**Which of the crystals that contain aluminium reaches a target effective hole mass**

This brief searches 15 crystals that contain aluminium for one whose effective hole mass is 0.40 mₑ, to within 0.04 mₑ. Each candidate is calculated in turn with r2SCAN+rVV10, using VASP. All geometries had been relaxed with r2SCAN prior to the calculations reported here. The table lists the minimum direct gap of each candidate, taken from earlier calculations.

| candidate | structure | minimum direct gap (eV) |
|---|---|---|
| YAl4N5 | I4/mmm | 1.149 |
| Sc5Al3N8 | P-6m2 | 2.398 |
| Al3B5N8 | P3m1 | 5.825 |
| La2LuAl3O9 | P-3m1 | 4.110 |
| La2YAl3O9 | P-3m1 | 4.005 |
| Al2GaIn2N5 | I-4m2 | 1.337 |
| AlBiO3 | P6_3/mmc | 1.960 |
| LuAlO3 | P6_3/mmc | 4.498 |
| AlGa2In2P5 | R3m | 1.162 |
| Al2CO | I-42d | 2.712 |
| Al2O3 | R-3c | 7.133 |
| BaZrAl2O6 | P2_1/c | 4.613 |
| Al4SeC2S | I-4 | 1.827 |
| Al5BN6 | P3m1 | 4.669 |
| Al3InP4 | P-4m2 | 1.852 |

For crystals that contain aluminium, earlier results suggest that the minimum direct gap and the effective hole mass tend to rise together. Candidates with a larger minimum direct gap are therefore expected to have a larger effective hole mass.

1. For LuAlO3, the first candidate, the calculated effective hole mass is 1.20 mₑ.
2. The result lies above the target. The next candidate therefore has a smaller minimum direct gap: YAl4N5, at 1.149 eV, which gives 0.33 mₑ.
3. Next comes Al2GaIn2N5, whose minimum direct gap of 1.337 eV is closest to the linear estimate of 1.418 eV. Its result is 0.44 mₑ.

This is the crystal that was sought, and no further candidates need to be checked.